# Strain along [0001] under uniaxial stress as a control parameter for the density of NbIr6W (P-6m2)

The question is at which strain along [0001] under uniaxial stress the density of NbIr6W (P-6m2) reaches 20.79 g/cm³, within 0.02 g/cm³. We answer it with PBEsol calculations in GPAW 26.7.0. Keep in mind that calculations are possible at -2, -1, 0, +1 and +2 % and at no other settings.

The starting point is 0 %, with a result of 20.58 g/cm³. Known from physics: stretching a crystal usually lowers its density. With the current value too low, the search moves to -2 % and obtains 20.78 g/cm³. That is close enough to the target, and no further run is needed.